The task is to find the pressure at which Bi (R-3m) has a minimum optical phonon frequency of 52.90 cm⁻¹, within 0.60 cm⁻¹. The calculations are carried out with SevenNet-l3i5 in SevenNet 0.13.0. The runs are restricted to 0, 1.5, 3, 4.5 and 6 GPa, and no other settings can be used.

The first run, at 0 GPa, gives 65.48 cm⁻¹. At the extreme setting the value is too high. With no setting further out to try, the search has to continue on the opposite side, and 1.5 GPa is the next candidate. Its result is 64.05 cm⁻¹. The last step went in the right direction but not far enough, so the next run is at 3 GPa. It gives 62.35 cm⁻¹. The direction was right but the step too short, so we continue to 6 GPa, which gives 52.66 cm⁻¹. The target of 52.90 cm⁻¹ is met within the tolerance, and the search ends here. If we interpolate between the runs, exactly 52.90 cm⁻¹ corresponds to about 5.93 GPa.